Which of these 10 crystals of three elements has a volume per atom of 32.0 Å³, within 0.7 Å³? We calculate the volume per atom one candidate at a time with PET-MAD-S 1.6 in UPET.

We already have the mean atomic mass of each candidate, shown below.

| candidate | structure | mean atomic mass (u) |
|---|---|---|
| ZrHfO4 | Pmmn | 56 |
| Sc2AlN3 | P-3m1 | 26 |
| NaAuSe | P4/nmm | 100 |
| Mn2WSn | Heusler | 103 |
| TaGaC2 | R3m | 69 |
| HfNb3Si4 | Pm | 71 |
| GeSnO4 | I4_1md | 43 |
| ZnSnTe2 | P4/mmm | 110 |
| Hg3TeSe2 | P3m1 | 148 |
| AgAuSn | R3m | 141 |

We can use what is known for crystals of three elements. In earlier results, those with a higher mean atomic mass mostly had a larger volume per atom, so that is how we pick.

For ZrHfO4, the first candidate, the volume per atom is 11.2 Å³. Too low, which points to a higher mean atomic mass. Hg3TeSe2, at 148 u, gives 31.7 Å³. So this crystal is the one we were looking for.